The question is which biaxial strain in its plane gives WMoS4 (single layer) a mean nearest-neighbour distance of 2.3838 Å, to within 0.0010 Å, and it is answered by LDA calculations in GPAW 26.7.0. Here the available settings are 0, +1, +2 and +4 %, and results exist for no others.

The search opens with a run at 0 %, which gives 2.3781 Å.

We know that stretching a crystal usually moves its atoms apart. With the value so far too low, this tells us to continue with +1 %, and that run yields 2.3840 Å. That is close enough to the target, and the search is complete after two runs.